# Among crystals that contain carbon, a crystal with the right shear modulus

The task is to pick out, among 12 crystals that contain carbon, one with a shear modulus of 83.2 GPa, within 5.0 GPa. Each candidate is calculated in turn with SevenNet-l3i5 in SevenNet. What earlier calculations tell us about the volume per atom of the candidates is summarised in this table.

| candidate | structure | volume per atom (Å³) |
|---|---|---|
| Ti2NbCN2 | P3m1 | 10.270 |
| Cd4CCl4 | I4/mmm | 20.416 |
| Ti3SiC4 | P-43m | 12.646 |
| Zr3Hf2CN4 | R-3m | 12.217 |
| TiVC2 | Fd-3m | 9.560 |
| TiTa2NbC4 | Cm | 11.036 |
| TiTa2V2C5 | I4/mmm | 10.298 |
| SiSnC2 | P6_3mc | 13.228 |
| Si5GeSnC5 | P3m1 | 12.786 |
| NbVC | P3m1 | 12.759 |
| ZrTaSiC | R3m | 15.059 |
| Ti4VCN4 | R3m | 9.556 |

Earlier results for crystals that contain carbon offer a useful guide: among them, a larger volume per atom mostly goes with a lower shear modulus. That pattern shapes the choice of which candidate to try. To start with, Cd4CCl4 is calculated and gives 9.8 GPa. The result falls short, which calls for a crystal with a smaller volume per atom. The choice falls on ZrTaSiC, at 15.059 Å³, and the calculation gives 80.6 GPa. That falls inside the tolerance, so this is the crystal the search set out to find.